For Hf2N (rutile), the biaxial strain in the (001) plane is varied until the density comes to 13.44 g/cm³, within 0.04 g/cm³. The calculations use PBEsol in VASP 6.6.1. No settings other than 0, +1.2, +2.4 and +3.6 % can be run.

A first calculation at 0 % yields 13.68 g/cm³.

The result so far is too high, and stretching a crystal usually lowers its density. This points to +2.4 %. Result: 13.20 g/cm³.

A linear estimate from the last two runs puts the target near +1.2 %. The next run is at +1.2 %, the closest setting available, and gives 13.44 g/cm³.

This matches the target within tolerance. Three runs in total.